Share of N replaced by P needed for a chosen lattice parameter a in GaN (zinc blende)

The aim here is to find the share of N replaced by P at which GaN (zinc blende) has a lattice parameter a of 5.512 Å, to within 0.050 Å. The runs were done with PBE in VASP. Calculations are available only at the following settings: 0, 25, 50, 75 and 100 %.

The first run, at 50 %, gives 5.037 Å. Too low so far, and one point is not enough to choose a direction. The second run, at 25 %, gives 4.801 Å.

That step took the value the wrong way. A run on the other side, at 75 %, yields 5.270 Å. The last step went the right way but not far enough, so the next run is at 100 %, further on. It gives 5.506 Å. This is within the tolerance of the target, so the search stops here after four runs.